Here the question is at which biaxial strain in the (001) plane the band gap of PbTiO3 (I4/m) comes to 2.251 eV (within 0.007 eV). Calculations with PBEsol in Quantum ESPRESSO provide the answer. Runs are available at 0, +1, +2 and +3 % and at no other settings.

Our first calculation was done at 0 %. It yields 2.200 eV. Because the first run was already at a limit of the range and came out too low, the remaining choices all fall on one side. +1 % was next in line and produced 2.246 eV. The result falls within the tolerance, so this setting is the one we keep.